Goal: among 11 crystals that contain silicon, find one whose effective hole mass is 0.370 mₑ within 0.090 mₑ. Method: r2SCAN calculations in VASP 6.6.1, one candidate after another. The crystal structures were relaxed beforehand with a different method, PBEsol. Each candidate's band gap is known from earlier calculations. The values are:

| candidate | structure | band gap (eV) |
|---|---|---|
| Si3GeSn2 | Cm | 0.4 |
| Si3SnO8 | Cmmm | 4.2 |
| Si8GeSn | P1 | 0.7 |
| TiSiO4 | Pmn2_1 | 2.1 |
| MgSiAs2 | Pna2_1 | 1.8 |
| ZrHfSi2O8 | I-4m2 | 5.4 |
| Si22GeSn | P1 | 0.7 |
| Hf2SiGeO8 | P-1 | 3.5 |
| SiGe9 | Imm2 | 0.6 |
| Si4Ge5Sn | Cm | 0.5 |
| LuNbSi2O8 | I-4m2 | 3.3 |

Earlier results for crystals that contain silicon show that those with a larger band gap mostly have a larger effective hole mass. This rule guides the choice of the next candidate.

1. The first calculation is for TiSiO4 and gives 1.680 mₑ.
2. This is too high, so the next candidate should have a smaller band gap. We take Si4Ge5Sn, whose band gap is 0.5 eV. It gives 0.140 mₑ.
3. The result is below the target. The next choice is a crystal with a larger band gap: Si8GeSn, at 0.7 eV. It gives 0.202 mₑ.
4. This is too low, so the next candidate should have a larger band gap. We take MgSiAs2, whose band gap is 1.8 eV. It gives 0.331 mₑ.

The value is within the tolerance. This crystal is therefore the one sought, and the search ends after four runs.